# Selecting among crystals of space group Cm by their minimum optical phonon frequency

Our target is a minimum optical phonon frequency of 143.71 cm⁻¹, within 4.00 cm⁻¹, among 13 crystals of space group Cm. Candidates are calculated one at a time with MACE-MPA-0 in MACE 0.3.16. Each candidate's volume per atom is already available from earlier calculations, and we list these values here.

| candidate | volume per atom (Å³) |
|---|---|
| VMoGe3As | 15.313 |
| FeCoB | 8.830 |
| Mg2Cd6Se5S3 | 27.988 |
| MnFe4Ni11 | 11.296 |
| AlGa4As5 | 23.577 |
| GaCd2CuTe4 | 32.587 |
| WMo2Si5Ge | 13.819 |
| Lu2NbAlO7 | 14.392 |
| LaLuY2O6 | 14.349 |
| Ga3SbN4 | 13.441 |
| LaLu3Y2O9 | 13.932 |
| Ta2W3N5 | 10.290 |
| Ta3VN5 | 10.922 |

For crystals of space group Cm, earlier results indicate that the minimum optical phonon frequency is mostly lower where the volume per atom is larger. We rely on this when choosing candidates. Calculating Ga3SbN4 first, we find a minimum optical phonon frequency of 61.00 cm⁻¹. Since the value is too low, the next candidate should have a smaller volume per atom. We chose FeCoB, with 8.830 Å³, and found 147.29 cm⁻¹. The result falls within the tolerance, so this is the crystal the search was after.